Finding the thickness of a film with (100) faces that gives FeCo8 (I4/mmm) a chosen density of states near the Fermi level

Using PBEsol in VASP, we vary the thickness of a film with (100) faces for FeCo8 (I4/mmm) until its density of states near the Fermi level comes to 1.144 states/eV per atom, within 0.006 states/eV per atom. The set of possible settings is limited to 3.7, 7.4, 11.1 and 14.8 Å.

Starting at 3.7 Å, we get 1.579 states/eV per atom. Since the first run already used a setting at the edge of the range and gave too high a value, only one direction is left. The run with 7.4 Å gives 1.162 states/eV per atom. The last step went the right way but not far enough, so we go further, to 14.8 Å. It gives 1.111 states/eV per atom. The target lies between the results at 7.4 Å and 14.8 Å, so we try 11.1 Å, which lies between them. It gives 1.148 states/eV per atom. This is within the tolerance, so the search ends here.